**SiGeSn2O8 (P2/m): adjusting biaxial strain in the (001) plane to reach a set volume per atom**

Runs with rigid-ion Morse in LAMMPS 22 Jul 2025 search for the biaxial strain in the (001) plane that brings the volume per atom of SiGeSn2O8 (P2/m) to 10.52 Å³, within 0.02 Å³. The available settings are 0, +1.5, +3 and +4.5 %, and nothing in between can be run.

Starting at 0 % yields 10.36 Å³.

The value so far is too low. Since stretching a crystal usually gives it more volume, the next setting is +3 %. It gives 10.69 Å³.

Drawing a straight line through the last two results puts the target at about +1.5 %. The run at +1.5 %, the nearest setting, gives 10.52 Å³.

This lies within the tolerance. Done in three runs.